# Basal-plane Drude plasma energy of crystals that contain cobalt: search for a target value

Calculations with PBE in VASP 6.6.1 determine the basal-plane Drude plasma energy of 10 crystals that contain cobalt, one at a time, until one comes to 5.586 eV, within 0.070 eV.

Below is the Fermi velocity of each candidate, taken from earlier calculations.

```
candidate	mean Fermi velocity (×10⁵ m/s)
CoRu2 (CdI2 type)	3.7
AlCo2Ni (P-6m2)	1.9
InCo2Cu (P3m1)	2.9
FeCo3 (P-3m1)	2.6
CoPd (P4/mmm)	3.2
CoNiSi2 (P4/mmm)	4.0
CoCu (I4_1/amd)	2.8
AlCo2Ir (P4/mmm)	2.8
TaCoPtRu (P4mm)	2.3
CoNi2Cu (P-6m2)	2.8
```

For crystals that contain cobalt, earlier results link the Fermi velocity to the basal-plane Drude plasma energy: where the Fermi velocity is higher, the basal-plane Drude plasma energy is mostly higher. The choice of candidates follows this.

The search starts with TaCoPtRu, which gives 4.298 eV. With the value too low, the next candidate is CoPd, with a higher Fermi velocity (3.2 ×10⁵ m/s). It yields 6.536 eV. The target lies below this value, so CoCu, at a lower Fermi velocity of 2.8 ×10⁵ m/s, is calculated next: 6.223 eV. With the value too high, the next candidate is FeCo3, with a lower Fermi velocity (2.6 ×10⁵ m/s). It yields 5.615 eV. The search ends with FeCo3: its value of 5.615 eV meets the target after four runs.